Pressure needed for a given volume per atom of Ni4B3 (Pnma)

For Ni4B3 (Pnma), the pressure is adjusted until the volume per atom comes to 8.04 Å³, within 0.01 Å³. The volume per atom is calculated with r2SCAN in VASP. Runs are available only at 0, 3, 6 and 9 GPa.

The first run, at 0 GPa, gives 8.21 Å³. The last result was too high. The next setting was chosen on the side indicated by a known effect. That effect is that pressure lowers the volume per atom. With 3 GPa, the value is 8.12 Å³.

A straight line through the last two results meets the target near 5.7 GPa. The run at 6 GPa gives 8.04 Å³. The search finished after three runs. The last result is within the tolerance.